Question: at which pressure does the volume per atom of Sr2ZrSnO6 (P4/mmm) reach 13.09 Å³, within 0.04 Å³? Calculations with PBEsol in VASP 6.6.1 are used to find out. We can set up runs at 0, 3, 6, 9 and 12 GPa and at no other setting.

Run 1, at 0 GPa, yields 13.76 Å³. So far the value is too high. Known from physics: pressure lowers the volume per atom. Next run uses 3 GPa and gives 13.52 Å³. Drawing a straight line through the two latest results points to roughly 8.4 GPa. At 9 GPa, the nearest setting, the value is 13.09 Å³. Close enough to 13.09 Å³. Stopped after three runs.